Crystals that contain germanium: a search by maximum atomic spin moment

Here we have 10 crystals that contain germanium, and we look for one with a maximum atomic spin moment of 4.830 μB, within 0.100 μB. The maximum atomic spin moment is calculated for one candidate at a time with PBE in CP2K.

Before we start, it helps to look at the mean nearest-neighbour distance of each candidate. These values come from earlier calculations:

| candidate | structure | mean nearest-neighbour distance (Å) |
|---|---|---|
| CoGe2 | CdI2 type | 2.431 |
| MnGe2 | I4/mcm | 2.575 |
| FeCo2Ge | Heusler | 2.488 |
| MnGe3Se2S2 | Imm2 | 2.616 |
| Co2SiGe | Pmn2_1 | 2.310 |
| VWGe4 | F222 | 2.599 |
| Fe3Ge | P6_3/mmc | 2.518 |
| TiCo6Ge6 | P6/mmm | 2.456 |
| CoRuSiGe | P4mm | 2.394 |
| Ca2VGeO6 | P4/mmm | 2.051 |

We can use a trend seen in earlier results for crystals that contain germanium. Those with a larger mean nearest-neighbour distance mostly have a larger maximum atomic spin moment, which tells us where to look.

We begin with CoGe2, and the result is 0.603 μB.

The value is below the target. We move to a larger mean nearest-neighbour distance and pick VWGe4, with 2.599 Å, which gives 0.987 μB.

That is too low, so next we try a crystal with a larger mean nearest-neighbour distance: MnGe3Se2S2, whose mean nearest-neighbour distance is 2.616 Å. It gives 4.777 μB.

This crystal meets the target of 4.830 μB, so no more candidates need to be checked. In total the search took three runs.